This section determines the biaxial strain in the (10-10) plane for which the mean nearest-neighbour distance of WMoN2 (P3m1) is 2.1670 Å within 0.0010 Å. All runs use PBE in the unnamed code. Runs are available at -1, -0.5, 0, +0.5 and +1 % and at no intermediate or further settings.

A first run at 0 % results in 2.1783 Å.

The result so far is too high. Since stretching a crystal usually moves its atoms apart, the next run used -1 %, which gave 2.1672 Å. This is within the tolerance, so the search ends after two runs.